# Minimum optical phonon frequency of AlS (P6_3/mmc) as a function of pressure

This section determines the pressure at which the minimum optical phonon frequency of AlS (P6_3/mmc) reaches 31.42 cm⁻¹, within 2.00 cm⁻¹. The question is answered by calculations with rVV10 in VASP 6.6.1. For this purpose, computations are limited to the values 0, 1.5, 3 and 6 GPa.

A first calculation is carried out at 6 GPa and returns 55.59 cm⁻¹. Because the initial run employed an extreme setting and its result exceeded the target, the search can continue in one direction only. The setting 1.5 GPa is taken next and yields 34.67 cm⁻¹.

Although the previous step moved toward the target, it fell short. The search continues further at 0 GPa, which yields 26.88 cm⁻¹. The target of 31.42 cm⁻¹ is bracketed by the results for 0 GPa and 1.5 GPa, which are neighbours among the available settings, and neither is within the tolerance. The setting 1.5 GPa comes nearest, with 34.67 cm⁻¹, and a straight-line interpolation suggests that the target corresponds to about 0.9 GPa.